Finding the biaxial strain in the (11-20) plane that gives Li8HfO6 (R-3) the wanted minimum direct gap

Goal: find the biaxial strain in the (11-20) plane at which Li8HfO6 (R-3) has a minimum direct gap of 5.546 eV, give or take 0.020 eV. Method: PBEsol in Quantum ESPRESSO. The settings we could run are -2.4, -1.2, 0, +1.2 and +2.4 %. Nothing in between was computed.

Starting point 0 %, result 5.676 eV. The value is above the target, but one run says nothing about the slope. A second run at -2.4 % gives 5.780 eV. A linear estimate gives about +3.0 %. The closest available setting is +2.4 %, with 5.342 eV. Target is somewhere between 0 % and +2.4 %. Next run at +1.2 %: 5.539 eV. Good enough. The search ends here, after four runs in total.